The task for Ta2O5 (Pbam) is to find the share of Ta replaced by Nb that brings its lattice parameter c to 3.5936 Å, within 0.0020 Å, using PBE calculations in VASP. We can run at 0, 25, 50, 75 and 100 %, with nothing in between.

Starting point 50 % yields 3.6008 Å. That is too high, and one run does not show which way to move, so a second run goes at 75 %. It gives 3.5926 Å. That is within tolerance, so the search stops here. By interpolation, the setting for exactly 3.5936 Å is about 72.0 %.